We need the pressure that brings the mean nearest-neighbour distance of Zr2Pb4Sb2O13 (Imm2) to 2.0799 Å, within 0.0010 Å. Runs are made with PBEsol in VASP. The run grid is fixed at 0, 3, 6 and 9 GPa. Points between these settings cannot be run.

Run 1 at 9 GPa gives 2.0556 Å.

Current result: too low. From physics, pressure usually brings the atoms closer together. So the search moves to 3 GPa. Result: 2.0711 Å.

A straight line through the last two runs reaches the target at about -0.4 GPa. The nearest available setting is 0 GPa. It gives 2.0795 Å.

That meets the target of 2.0799 Å within the tolerance. No further runs are needed.